Calculations with PBEsol in Elk are used to find which of 11 crystals that contain nickel has a net spin moment per atom of 1.17 μB to within 0.04 μB, treating one candidate at a time.

The table below lists the density of states near the Fermi level of each candidate, as obtained in earlier calculations.

```json
[
  {"candidate": "MnNi3 (Cu3Au type)", "DOS within 0.2 eV of the Fermi level (states/eV per atom)": 1.118},
  {"candidate": "FeNi3 (Cu3Au type)", "DOS within 0.2 eV of the Fermi level (states/eV per atom)": 0.746},
  {"candidate": "ScNi3 (Cu3Au type)", "DOS within 0.2 eV of the Fermi level (states/eV per atom)": 1.193},
  {"candidate": "TmNiBi (half-Heusler)", "DOS within 0.2 eV of the Fermi level (states/eV per atom)": 3.304},
  {"candidate": "GdNi3B (Pm-3m)", "DOS within 0.2 eV of the Fermi level (states/eV per atom)": 0.950},
  {"candidate": "NiPd (P4/mmm)", "DOS within 0.2 eV of the Fermi level (states/eV per atom)": 1.616},
  {"candidate": "NiAg (P4/mmm)", "DOS within 0.2 eV of the Fermi level (states/eV per atom)": 1.429},
  {"candidate": "NiMoSi (half-Heusler)", "DOS within 0.2 eV of the Fermi level (states/eV per atom)": 1.217},
  {"candidate": "TmNiSb (half-Heusler)", "DOS within 0.2 eV of the Fermi level (states/eV per atom)": 3.210},
  {"candidate": "NiO (zinc blende)", "DOS within 0.2 eV of the Fermi level (states/eV per atom)": 0.936},
  {"candidate": "TmNiAs (half-Heusler)", "DOS within 0.2 eV of the Fermi level (states/eV per atom)": 3.125}
]
```

Earlier results for crystals that contain nickel show that those with a higher density of states near the Fermi level mostly have a smaller net spin moment per atom. This guides the choice of candidates.

Beginning with TmNiBi, the calculation yields a net spin moment per atom of 0.54 μB. Because the result lies below the target, the choice falls on a crystal with a lower density of states near the Fermi level, namely NiPd (1.616 states/eV per atom). The calculated value is 0.54 μB. To bring the result up, a candidate with a lower density of states near the Fermi level is needed. The next calculation is for NiO, with a density of states near the Fermi level of 0.936 states/eV per atom, and gives 0.87 μB. The result lies below the target. Moving to a lower density of states near the Fermi level, the next candidate is FeNi3 (0.746 states/eV per atom), which gives 1.18 μB. This lies within the tolerance, and the crystal is accordingly the one being looked for.